The question considered is which pressure brings the linear thermal expansion coefficient at 300 K of NaAlSi (P4/nmm) to 19.7 ×10⁻⁶/K, with a tolerance of 0.4 ×10⁻⁶/K. It is answered by PET-OMAD-S calculations in UPET. The search is restricted to the computed settings, namely 0, 2, 4 and 6 GPa.

The run at 0 GPa, the first of the series, gives 21.1 ×10⁻⁶/K. The search began at the end of the range of settings. That result exceeded the target, which leaves settings in only one direction. Accordingly, 4 GPa followed, with a result of 16.1 ×10⁻⁶/K. On a straight line through the last two results, the target lies at approximately 1.1 GPa. At 2 GPa, the closest available setting, the value is 19.5 ×10⁻⁶/K. With 19.5 ×10⁻⁶/K at 2 GPa, the target of 19.7 ×10⁻⁶/K is met. In total, three runs were required.